Target: a lattice thermal conductivity at 300 K of 2158.5 W/(m K) for C (diamond), within 40.0 W/(m K), set by biaxial strain in the (001) plane. Runs use PBEsol in GPAW 26.7.0. Settings other than -2, -1, 0, +1 and +2 % are not available.

Starting at 0 % gives 2344.2 W/(m K).

The value is too high. With only one run, the direction is unknown, so -2 % is tried next and gives 2749.4 W/(m K).

The last two runs, joined by a straight line, reach the target at about +0.9 %. The run at +1 %, the nearest setting, yields 2165.4 W/(m K).

The target 2158.5 W/(m K) is met within the tolerance, which ends the search after three runs.